The task is to find, among 9 crystals of space group R3, one with a formation energy of -2.14 eV/atom, within 0.08 eV/atom. Candidates are calculated one by one with LDA in Quantum ESPRESSO.

The mean atomic mass of each candidate is already known:

```
candidate   mean atomic mass (u)
Li2NbOsO6                  39.30
Li2NbOsS6                  48.94
LiTaNbAgO6                 48.47
Mg2SiGeO6                  24.53
Li2NbOsSe6                 77.08
Li2TaVO6                   34.18
Sc2AlGaO6                  28.26
NaLiNb2O6                  31.17
AlGa2InO6                  37.72
```

Among crystals of space group R3, earlier results link the two properties. When the mean atomic mass is higher, the formation energy is mostly higher. The choice follows this. The search begins with Sc2AlGaO6, whose formation energy is -3.34 eV/atom. The result is below the target. So the next pick is LiTaNbAgO6, with a higher mean atomic mass of 48.47 u. It gives -2.59 eV/atom. Too low. Next comes a crystal with a higher mean atomic mass, Li2NbOsS6 (48.94 u). Result: -0.79 eV/atom. The search ends without a match. The results so far and the search rule place the wanted mean atomic mass between 48.47 u and 48.94 u. No untried candidate has a mean atomic mass in that range. The closest result was that of LiTaNbAgO6, at -2.59 eV/atom.